# Target minimum direct gap in sheets that contain selenium

Which of 11 sheets that contain selenium has a minimum direct gap of 1.273 eV, within 0.030 eV? We calculate the minimum direct gap for one candidate at a time with rVV10 in the unnamed plane-wave code. Earlier calculations provide the mean nearest-neighbour distance for all candidates, as listed here.

```
candidate           form  mean nearest-neighbour distance (Å)
SnBiSbSe4   single layer                               2.9378
PtGeSe2S2   single layer                               2.4714
InSe            3 layers                               2.6984
Ge3SnSe2S2      2 layers                               2.5400
In2SeS          4 layers                               2.6337
SbSe2           2 layers                               2.5652
Mo2SeS3     single layer                               2.4537
Ga4Se3S         4 layers                               2.4560
BiSe2       single layer                               2.6375
Al2Ge2Se5   single layer                               2.6881
WMoSe4      single layer                               2.5680
```

The choice follows a trend seen in earlier results for sheets that contain selenium. When the mean nearest-neighbour distance is larger, the minimum direct gap is mostly smaller.

First we calculate SnBiSbSe4. The minimum direct gap is 0.884 eV. This falls short. The next candidate, InSe, has a smaller mean nearest-neighbour distance of 2.6984 Å. Its result is 0.596 eV. The result for InSe moved away from the target, against the rule of thumb. So mean nearest-neighbour distance is not all that counts. The search goes on. Since the result is too low, the next candidate has a smaller mean nearest-neighbour distance: Mo2SeS3, at 2.4537 Å, giving 1.555 eV. By a straight line through the last two points, the target lies at a mean nearest-neighbour distance near 2.5257 Å. We pick Ge3SnSe2S2, with 2.5400 Å. It gives 1.285 eV. This crystal meets the target of 1.273 eV. The search ends here.